**Finding the pressure that gives Ba2TiPbO6 (P4/mmm) the wanted volume per atom**

Here we search for the pressure that gives Ba2TiPbO6 (P4/mmm) a volume per atom of 14.687 Å³, within 0.050 Å³. Each run is a calculation with PBE in CP2K 2026.2. The available settings are 0, 2.5, 5 and 10 GPa, and runs can only be done at these values.

The first run, at 0 GPa, gives 15.025 Å³.

So far the value is too high. Here some physics helps: pressure lowers the volume per atom. Following that, we try 5 GPa and get 14.450 Å³.

If we draw a straight line through the last two results, it hits the target at about 2.9 GPa. We run the nearest available setting, 2.5 GPa, and get 14.719 Å³.

That is close enough to the target of 14.687 Å³, so the search stops here after three runs.